Calculations with PET-OMat-S in UPET were used to find the strain along [001] under uniaxial stress at which TiTaMo4 (Amm2) attains a volume per atom of 16.211 Å³, within 0.007 Å³. Calculations can be performed only at the following settings: 0, +0.8, +1.6 and +2.4 %.

Initially, a value of 16.190 Å³ was obtained at +0.8 %. Because stretching a crystal usually gives it more volume, a value that is too low indicates on which side the next setting should lie. Accordingly, +1.6 % was tried, with a result of 16.224 Å³. The search ended without a suitable setting. The target of 16.211 Å³ lies between the results for the neighbouring settings +0.8 % and +1.6 %, but neither is within the tolerance. The closer of the two is +1.6 %, with 16.224 Å³, and a straight line between the two results reaches the target at about +1.29 %.